**Matching a wanted minimum direct gap among crystals that contain caesium**

The goal is a crystal with a minimum direct gap of 4.686 eV, within 0.200 eV, from a pool of 10 crystals that contain caesium. Calculations with HSE06, run in VASP, check the candidates one by one. All geometries had first been relaxed with PBEsol, a different method from the one used here. We already have the mean atomic mass of each crystal, as listed here.

```
candidate   structure  mean atomic mass (u)
CsKICl         P4/mmm                 83.59
Cs3Bi           Fm-3m                151.93
Cs2LiGaCl6      Fm-3m                 55.52
CsS3F             R3m                 49.62
Cs2NaYF6        Fm-3m                 49.17
CsRbPb2I6      P4/mmm                139.42
CsInP2S6         Imm2                 50.20
CsPbBr3          Pnma                115.96
CsRbSr2I6      P4/mmm                115.50
CsMgCl3          R-3m                 52.71
```

The search is guided by earlier results for crystals that contain caesium, in which a higher mean atomic mass usually came with a smaller minimum direct gap. The search starts with CsRbPb2I6, whose minimum direct gap turns out to be 1.867 eV. That is too low, so the next candidate should have a lower mean atomic mass: CsKICl, at 83.59 u. It gives 5.058 eV. The value is above the target, so the next choice is CsRbSr2I6, with a higher mean atomic mass of 115.50 u, and it gives 4.764 eV. That matches the target of 4.686 eV within the tolerance, so the search ends with this crystal.